## Data on films with (111) faces: selection by maximum atomic spin moment

Sought: a crystal among 12 films with (111) faces whose maximum atomic spin moment is 2.49 μB, within 0.30 μB. The maximum atomic spin moment is obtained with PBEsol in the unnamed plane-wave code, for one candidate at a time.

For each candidate, the mean nearest-neighbour distance had already been calculated. These values are collected in the table below.

| candidate | crystal structure | film | mean nearest-neighbour distance (Å) |
|---|---|---|---|
| Fe2Ni3Pd3(111) | – | 8 Å, Pd at the surface | 2.444 |
| GdPt3(111) | – | 9 Å, Gd at the surface | 2.827 |
| Co(111) | Fd-3m | 13.2 Å | 2.359 |
| CeB6(111) | Pm-3m | 7.1 Å | 1.798 |
| GdZrPt6(111) | – | 9 Å, Zr at the surface | 2.776 |
| Mo3Se2O4(111) | – | 8 Å, Se at the surface | 2.190 |
| Fe2Co3Ni3(111) | – | 8 Å, Co at the surface | 2.419 |
| GaFe3(111) | Cu3Au type | 4.2 Å | 2.414 |
| NbMnPt6(111) | – | 9 Å, Nb at the surface | 2.679 |
| CoPt3(111) | Cu3Au type | 8.8 Å | 2.651 |
| Ni6CuAg(111) | – | 8 Å, Ag at the surface | 2.428 |
| Ni(111) | fcc | 10.0 Å | 2.431 |

For films with (111) faces, earlier results indicate that the mean nearest-neighbour distance and the maximum atomic spin moment mostly rise together. Candidates were therefore chosen on this basis. The calculation for the first candidate, Co(111), yields 1.84 μB. The last value lies below the target. Moving to a larger mean nearest-neighbour distance, Fe2Ni3Pd3(111) (2.444 Å) is calculated, and 2.93 μB is obtained. The straight line through the two latest results indicates a mean nearest-neighbour distance of about 2.410 Å. Among those left, GaFe3(111), at 2.414 Å, is nearest. It yields 2.42 μB. The target of 2.49 μB is matched within the tolerance by this crystal, and the search was closed after three runs.